Search for the pressure at which TaNbC2 (P-6m2) reaches a target mean nearest-neighbour distance

This section describes a search for the pressure that brings the mean nearest-neighbour distance of TaNbC2 (P-6m2) to 2.206 Å, with a tolerance of 0.002 Å. All runs use PET-OMAD-S in UPET. The available settings are limited to 0, 5, 10 and 20 GPa, and no runs are possible at other values.

A first calculation at 0 GPa yields 2.218 Å. So far the result is too high. It is known that pressure usually brings the atoms closer together. The search is therefore moved to 5 GPa, and 2.206 Å is obtained. The search therefore ends, the target of 2.206 Å having been reached within the tolerance after two runs.